Search over strain along [001] under uniaxial stress for NbMo5N6 (C2/m): the uniaxial stress should come to −21.77 GPa within 2.00 GPa. Calculations: r2SCAN, VASP 6.6.1. The available settings are -3, -1.5, +1.5 and +3 %, and no runs can be made at other values.

Run 1 at +3 % yields 16.81 GPa. The last result is too high, and more stretching needs more tensile stress. The next run therefore uses −1.5 % and gives −10.08 GPa.

Drawing a straight line through the last two results gives about −3.5 %. −3 % is the nearest setting and yields −20.93 GPa. That lies close enough to the target of −21.77 GPa, and the search stops here after three runs.

The table gives every run in the order it was carried out.

```
strain (%)  uniaxial stress (GPa)
3                           16.81
−1.5                       −10.08
−3                         −20.93
```